GeSn (wurtzite): adjusting pressure to reach a chosen mean nearest-neighbour distance

Task for GeSn (wurtzite): tune the pressure until the mean nearest-neighbour distance hits 2.6319 Å, within 0.0010 Å. All runs use PBEsol in Quantum ESPRESSO. We can run the calculations only at 0, 0.5, 1 and 1.5 GPa.

Starting point 0 GPa. Result: 2.6403 Å. So far the value is too high, and pressure usually brings the atoms closer together. This points to 1 GPa as the next setting. It gives 2.6245 Å. Drawing a straight line through the last two points puts the target near 0.53 GPa. At 0.5 GPa, the nearest option, we obtain 2.6321 Å. The result falls within the tolerance, and the search ends.